Calculations with PBE+D3(BJ), carried out in Quantum ESPRESSO for one candidate after another, are used to find which of 10 sheets that contain tellurium has a work function of 4.994 eV within 0.020 eV. As a starting point, the mean nearest-neighbour distance of each candidate is taken from earlier calculations and shown in the table.

| candidate | form | mean nearest-neighbour distance (Å) |
|---|---|---|
| CuTe | 4 layers | 2.597 |
| B2TeS2 | turned 180°, S over S | 2.046 |
| As2TeC2 | 2 layers | 2.077 |
| In3Te4 | 2 layers | 2.942 |
| InSbTe3 | single layer | 2.974 |
| LaTe3 | 2 layers | 3.169 |
| Ge2P2Te | turned 180°, P over P | 2.383 |
| SnTe2 | turned 180°, Te over Te | 2.955 |
| SiTe2 | 5 layers | 2.713 |
| In2Te3 | 3 layers | 2.940 |

For sheets that contain tellurium, earlier results link a larger mean nearest-neighbour distance to a larger work function in most cases. The choice of the next candidate follows this rule.

1. The search starts with CuTe. Its work function is 4.416 eV.
2. With the last value too low, LaTe3 is taken next, as its mean nearest-neighbour distance (3.169 Å) is larger. The calculation yields 4.991 eV.

With this result inside the tolerance, the search among the crystals stops here.